Mn (bcc): Fermi velocity against pressure

At which pressure does the Fermi velocity of Mn (bcc) reach 3.036 ×10⁵ m/s, within 0.010 ×10⁵ m/s? Calculations with PBEsol in Quantum ESPRESSO answer this. We can run at 0, 3, 6 and 9 GPa. No other settings are possible.

We start at 3 GPa. The result is 2.947 ×10⁵ m/s.

Too low so far. To find the direction, we try 9 GPa. The result is 3.124 ×10⁵ m/s.

By a linear estimate, the target lies at about 6.0 GPa. The next run is at 6 GPa, the nearest available setting. It yields 3.038 ×10⁵ m/s.

The tolerance is met, so the search ends. It took three runs in total.